Locating the biaxial strain in the (001) plane that yields a desired strain normal to the plane for Ta2O5 (Cmmm)

We determine the biaxial strain in the (001) plane at which Ta2O5 (Cmmm) attains a strain normal to the plane of -0.04 % to within 0.01 %, using rev-vdW-DF2 in CP2K. The accessible settings are restricted to -1, -0.5, +0.5 and +1 %.

The search begins at -1 %, with a result of 0.10 %.

-0.5 % is chosen next because the value is too high and a crystal that is stretched in a plane usually gets thinner across it. This run gives 0.05 %.

The last two results, joined by a straight line, meet the target at roughly +0.40 %. At +0.5 %, the nearest setting, the calculation yields -0.04 %.

The search is complete after three runs, since this value matches the target within the tolerance.

For reference, each run is listed below in order of execution.

```
strain (%)	normal strain (%)
-1	0.10
-0.5	0.05
0.5	-0.04
```